**Selection by density among crystals of space group C222**

The task is to find which of 12 crystals of space group C222 has a density of 4.7 g/cm³, within 0.2 g/cm³. The density is calculated for one candidate at a time with PBEsol in GPAW 26.7.0. The candidates and their known values of the mean atomic mass are listed below.

```
candidate    mean atomic mass (u)
Na2Zn3GeAs4                    61
AuPdSn4Sb4                    127
HfTi3O8                        38
Hf3VSi4Ge4                     82
Al8CuPtIr2                     72
SiGeSn2                        85
Ga4CdNiBi4                    129
Zn3Te2Se                       88
CoAuSn8                       121
Ti2SnO6                        34
ZrTi3Si8                       38
Al3AsP2                        36
```

In earlier work on crystals of space group C222, crystals with a higher mean atomic mass have mostly shown a higher density. The next candidate is chosen with this in mind.

The first calculation, for SiGeSn2, yielded 6.4 g/cm³.

As the value is too high, the search moved to a lower mean atomic mass, choosing Al8CuPtIr2 (72 u). The calculation gave 7.6 g/cm³.

The result for Al8CuPtIr2 moved away from the target, contrary to the rule of thumb. The mean atomic mass is evidently not the sole factor. The search continues. As the value is too high, the search moved to a lower mean atomic mass, choosing Ti2SnO6 (34 u). The calculation gave 2.7 g/cm³.

A linear estimate from the last two results placed the target at a mean atomic mass of about 50 u. The nearest candidate left was Na2Zn3GeAs4 (61 u), which gave 4.8 g/cm³.

The result matches the target of 4.7 g/cm³, so this is the crystal that was looked for. The search took four runs.